**Candidates from crystals of space group P3m1 with a prescribed maximum atomic spin moment**

This section describes a search among 11 crystals of space group P3m1 for a maximum atomic spin moment of 0.626 μB (tolerance 0.030 μB). Candidates were calculated sequentially with PBE+D3(BJ) in GPAW. The table below gives the volume per atom of each candidate, taken from earlier calculations.

<table>
<tr><th>candidate</th><th>volume per atom (Å³)</th></tr>
<tr><td>VWTeS3</td><td>18.4</td></tr>
<tr><td>V2TeSe3</td><td>20.0</td></tr>
<tr><td>V2Mo2Se3S5</td><td>17.8</td></tr>
<tr><td>Zr2VSe3S3</td><td>21.3</td></tr>
<tr><td>VW3Se6S2</td><td>19.0</td></tr>
<tr><td>NbVSe2S2</td><td>18.9</td></tr>
<tr><td>TiMoTeS3</td><td>19.2</td></tr>
<tr><td>VInTe3</td><td>29.4</td></tr>
<tr><td>ZrReMo2S8</td><td>18.2</td></tr>
<tr><td>TiReW2S8</td><td>17.5</td></tr>
<tr><td>VW3Te4S4</td><td>20.2</td></tr>
</table>

The choice of the next candidate draws on earlier results for crystals of space group P3m1, in which a larger volume per atom was mostly accompanied by a larger maximum atomic spin moment.

The first candidate is NbVSe2S2, for which the maximum atomic spin moment comes out at 0.809 μB. As the result exceeds the target, we turned to TiReW2S8, whose volume per atom is smaller (17.5 Å³). The calculated value is 0.293 μB. From the last two results, a linear estimate gives a volume per atom of approximately 18.4 Å³. Among the candidates not yet calculated, VWTeS3 (18.4 Å³) is nearest, and its value is 0.617 μB. This is the crystal sought, identified after three runs.